Among 12 crystals of space group R32, a crystal with a band gap of 3.7 eV, within 0.2 eV, is sought. The candidates are calculated individually with PBEsol in SIESTA.

For each candidate, the volume per atom has already been calculated. These values are as follows.

| candidate | volume per atom (Å³) |
|---|---|
| ScGaO3 | 10.756 |
| YGa3B4O12 | 9.683 |
| ScAlO3 | 10.088 |
| ScBiO3 | 13.992 |
| LaTi2BiO6 | 12.099 |
| Sr3LaSi8 | 22.763 |
| CaZrGa2O6 | 10.819 |
| AgAu5 | 17.228 |
| GaCu3O3 | 11.244 |
| ScInO3 | 12.309 |
| TiO2 | 22.457 |
| Ag5Sb | 18.271 |

Among crystals of space group R32, a larger volume per atom has in earlier results mostly gone together with a smaller band gap. The search makes use of this tendency.

1. Calculation begins with LaTi2BiO6, which gives 0.0 eV.
2. Since the value falls short of the target, the next candidate has a smaller volume per atom. This is YGa3B4O12 (9.683 Å³), which yields 4.6 eV.
3. A straight line through the last two results puts the target at a volume per atom of about 10.156 Å³. Of the remaining candidates, ScAlO3 comes closest (10.088 Å³), and it gives 4.4 eV.
4. Being too high, the last result points to a larger volume per atom. GaCu3O3, with 11.244 Å³, is calculated next and gives 0.0 eV.
5. A linear estimate places the target at a volume per atom of about 10.272 Å³. The closest remaining choice, ScGaO3 with 10.756 Å³, returns 3.7 eV.

This crystal therefore meets the requirement, and the search concludes after five runs.